We looked for the biaxial strain in the (010) plane that brings the strain normal to the plane of Al2InAs2P (Imm2) to -0.97 %, with a tolerance of 0.10 %, using PBE in VASP. Only the settings -2.4, -1.2, +1.2 and +2.4 % were possible for the runs.

The run at -2.4 % comes out at 1.63 %.

Since a crystal that is stretched in a plane usually gets thinner across it and our value was too high, it made sense to try -1.2 % next. That run gave 0.77 %.

A linear estimate based on the last two runs gives about +1.2 %. We ran +1.2 %, as close to that as possible, and obtained -0.69 %.

We moved in the right direction, just not far enough. Going on to +2.4 % gives -1.30 %.

In the end no setting worked. The settings +1.2 % and +2.4 % are neighbours, and -0.97 % falls between their results, yet both miss the tolerance. The nearest is +1.2 %, giving -0.69 %, and a linear interpolation puts the target at roughly +1.8 %.